A crystal with a chosen shear modulus among crystals of three elements

Which of these 9 crystals of three elements comes to a shear modulus of 86.8 GPa, within 4.0 GPa? Each is calculated in turn with r2SCAN+rVV10 using the unnamed plane-wave code. Known from earlier work, the formation energy of each candidate is shown below.

| candidate | formation energy (eV/atom) |
|---|---|
| Sc3AlN4 (Pmmm) | -1.987 |
| Ga2TeSe (P6_3mc) | -0.513 |
| Ba3SrSi8 (R32) | -0.461 |
| Ge2SeS (R-3m) | -0.195 |
| AlInS3 (R3c) | -1.042 |
| GePb3Se4 (C2/m) | -0.376 |
| MgSiAs2 (I-42d) | -0.409 |
| Al3NiPt (P3m1) | -0.830 |
| Mg3ZnO4 (R-3m) | -2.665 |

Within crystals of three elements, earlier results link a higher formation energy to a lower shear modulus in most cases. This points the search to the next candidate.

Starting with Ba3SrSi8, we obtain a shear modulus of 39.3 GPa. This is too low, so a crystal with a lower formation energy is next: Al3NiPt, with -0.830 eV/atom. It gives 89.5 GPa. Its value matches the target of 86.8 GPa within the tolerance, so this is the crystal the search looked for.